For AgMo (Cmmm), we look for the biaxial strain in the (010) plane that brings the strain normal to the plane to −3.33 %, allowing a tolerance of 0.30 %. Each run is a PBEsol calculation in VASP. For this question, results are available only for -2.4, -1.2, +1.2 and +2.4 %.

We start with +1.2 % and obtain −1.69 %.
We know that a crystal that is stretched in a plane usually gets thinner across it. With the current value too high, this points to +2.4 % as the next setting, and the run there gives −3.52 %.
This value is close enough to the target, so the search is finished.
If we interpolate between the runs, the value −3.33 % itself lies at about +2.28 %.